The aim is to find the biaxial strain in the (001) plane at which Sr2NbRuO6 (P4/mmm) has a volume per atom of 13.14 Å³, to within 0.03 Å³. Each trial setting is calculated with MACE-MPA-0 using MACE 0.3.16. Runs are available at -4.5, -3, -1.5 and 0 % and at no other settings.

The search opens with a run at 0 %, which gives 13.33 Å³. The value obtained so far is too high. Since stretching a crystal usually gives it more volume, the next run uses -1.5 %, which gives 13.12 Å³. The result is close enough to the target of 13.14 Å³, and no further runs are needed.